The question addressed is at which share of Sb replaced by As the density of AlGa2InSb4 (Pm) reaches 5.33 g/cm³, within 0.01 g/cm³. This is answered by revPBE+D3(BJ) calculations in the unnamed plane-wave code. Only the settings 0, 25, 50, 75 and 100 % are available for the runs.

A first run was made at 50 %, giving 5.23 g/cm³. This value is too low, and from a single run the direction of the correction cannot be told, so a second run was made at 0 %. It gave 5.32 g/cm³. As the target is reached within the tolerance, the search is stopped. Two runs were made in all.